**Screening crystals of space group P3m1 for density**

We seek, among 11 crystals of space group P3m1, a crystal whose density is 16.46 g/cm³ to within 0.10 g/cm³. Each candidate is calculated in turn using PBE in SIESTA 5.4.2. Each candidate's mean atomic mass, known in advance, is given below.

| candidate | mean atomic mass (u) |
|---|---|
| B2PN | 16.7 |
| GaIn2Sb2As | 103.0 |
| Al3CuIr | 67.3 |
| CsKHfF6 | 51.6 |
| VMoP2 | 52.2 |
| ZnInNiSn | 89.4 |
| LuCuBrN | 83.1 |
| Ni2Ir3Ru | 132.5 |
| ScAlGaN3 | 30.6 |
| Al2Ga4SbN5 | 43.7 |
| V2GeSn | 73.3 |

For crystals of space group P3m1, earlier results indicate that the density is mostly higher where the mean atomic mass is higher. The choice of candidates follows this trend.

A first calculation, for B2PN, yields a density of 3.09 g/cm³. This is too low, so a crystal with a higher mean atomic mass is tried next: Ni2Ir3Ru, whose mean atomic mass is 132.5 u. It gives 16.45 g/cm³. This crystal is the one sought, and the search ends.